## Adjusting the pressure to obtain the required mean nearest-neighbour distance in Hg2Pb2SeS3 (P3m1)

This section determines, by PET-OMat-S calculations in UPET 0.3.1, the pressure that brings the mean nearest-neighbour distance of Hg2Pb2SeS3 (P3m1) to 2.657 Å with a tolerance of 0.004 Å. The set of permitted settings is limited to 0, 1.5, 3 and 4.5 GPa, and any run must use one of these.

Starting at 1.5 GPa yields 2.681 Å. The value so far is too high. Since pressure usually brings the atoms closer together, the next setting lies on the side this indicates, and 4.5 GPa gives 2.632 Å. Fitting a straight line to the last two results puts the target at roughly 3.0 GPa. The closest setting that can be used is 3 GPa, and it gives 2.655 Å. This falls within tolerance, so the search is complete after three runs.